Biaxial strain in the (0001) plane as a control on the strain normal to the plane of LaAl3C3 (P6_3/mmc)

The study seeks the biaxial strain in the (0001) plane at which LaAl3C3 (P6_3/mmc) has a strain normal to the plane of −1.84 %, within 0.20 %. We run SevenNet-0 in SevenNet 0.13.0 to find it. Runs are available at -2.4, -1.2, +1.2 and +2.4 % and at no other setting.

At +1.2 %, the first calculation yields −0.86 %.
The value so far is too high. Since a crystal that is stretched in a plane usually gets thinner across it, the search moves to +2.4 %, which gives −1.71 %.
This is within the tolerance, so the search ends.